To find the pressure that brings the density of GaCdCuO3 (P3m1) to 7.5 g/cm³ within 0.1 g/cm³, runs with r2SCAN in VASP are made at several settings. Runs could be performed at 0, 4, 8 and 12 GPa and at no other settings.

The first run, at 0 GPa, gives 7.3 g/cm³. Here the value was too low, and pressure raises the density. The next setting chosen on that basis was 8 GPa, giving 7.7 g/cm³.

Drawing a straight line through the last two results puts the target near 4.0 GPa, so the next run is at 4 GPa, the closest setting available. It gives 7.5 g/cm³. The result falls within the tolerance, which concluded the search.